This section identifies which of 13 point defects in crystals that contain arsenic reaches a change in volume per atom of 2.41 % to within 0.20 %. Each candidate is calculated in turn with LDA in VASP. Earlier calculations provide the distance to the site's neighbours of each candidate, listed as follows.

```json
[
  {"candidate": "AlInSbAs", "crystal structure": "P3m1", "defect": "Ge-doped, cell of 36 atoms", "mean distance to neighbours (Å)": 2.5183},
  {"candidate": "Ga5AsP4", "crystal structure": "R3m", "defect": "Ge-doped, cell of 30 atoms", "mean distance to neighbours (Å)": 2.3860},
  {"candidate": "Ga4AsN3", "crystal structure": "P3m1", "defect": "Si-doped, cell of 32 atoms", "mean distance to neighbours (Å)": 2.2913},
  {"candidate": "Al2AsP", "crystal structure": "P3m1", "defect": "Ge-doped, cell of 32 atoms", "mean distance to neighbours (Å)": 2.4382},
  {"candidate": "AlGa5AsP5", "crystal structure": "Pm", "defect": "Ge-doped, cell of 24 atoms", "mean distance to neighbours (Å)": 2.3844},
  {"candidate": "AlB3As2P2", "crystal structure": "R3m", "defect": "Se-doped, cell of 32 atoms", "mean distance to neighbours (Å)": 2.1634},
  {"candidate": "AlIn2Sb2As", "crystal structure": "Imm2", "defect": "Hg-doped, cell of 30 atoms", "mean distance to neighbours (Å)": 2.6937},
  {"candidate": "In2AsP", "crystal structure": "P3m1", "defect": "Se-doped, cell of 36 atoms", "mean distance to neighbours (Å)": 2.7030},
  {"candidate": "GaIn7As8", "crystal structure": "Pm", "defect": "14.3% Sn", "mean distance to neighbours (Å)": 2.6428},
  {"candidate": "Ga5As4P", "crystal structure": "I-4", "defect": "Si-doped, cell of 30 atoms", "mean distance to neighbours (Å)": 2.3834},
  {"candidate": "Ga3As2P", "crystal structure": "P3m1", "defect": "25% Se", "mean distance to neighbours (Å)": 2.4824},
  {"candidate": "CuAsN2", "crystal structure": "I-42d", "defect": "Si-doped, cell of 32 atoms", "mean distance to neighbours (Å)": 1.7439},
  {"candidate": "In5AsP4", "crystal structure": "R3m", "defect": "20% Pb", "mean distance to neighbours (Å)": 2.6884}
]
```

Earlier results for point defects in crystals that contain arsenic show that those with a larger distance to the site's neighbours mostly have a larger change in volume per atom. This guides the choice of candidates.

We start with Se-doped AlB3As2P2, which gives 0.28 %. To raise the result, we select Ga3As2P with 25% Se, with a larger distance to the site's neighbours of 2.4824 Å. Its value is 2.36 %. The search is thus complete after two runs, with this crystal as the result.